### A search of crystals that contain selenium by band gap

The question is which of 12 crystals that contain selenium has a band gap of 1.6 eV, within 0.1 eV. I calculated the band gap for one candidate at a time, with HSE06@PBE in GPAW 26.7.0. The structures were not relaxed with the method used here. That step was done with r2SCAN+D3(BJ).

This table lists the known mean atomic mass of every candidate.

```
candidate           mean atomic mass (u)
Sn4Se7S (Pm)                       88.31
Sn3Se4S2 (R3)                      81.79
W2Se3S (R3m)                      106.11
ZrSnSeS3 (P3m1)                    64.18
Mo3TeSe5 (Cm)                      90.03
ZrHf4Se10 (C2/m)                  106.33
W2TeSe2S (Cm)                     114.21
WMo3Se7S (Cm)                      88.05
W2TeSe2S (P3m1)                   114.21
Ga3Te2Se (C2/m)                    90.56
Bi2Sb2Te5Se (C2/m)                137.85
GeSe2 (C2/c)                       76.86
```

The choice was guided by earlier results for crystals that contain selenium. In those, a higher mean atomic mass mostly came with a smaller band gap. GeSe2 came first. Its band gap is 1.9 eV. The result is above the target. I moved to a crystal with a higher mean atomic mass, Ga3Te2Se with 90.56 u. It comes out at 1.5 eV. Ga3Te2Se meets the target with 1.5 eV. That took two runs.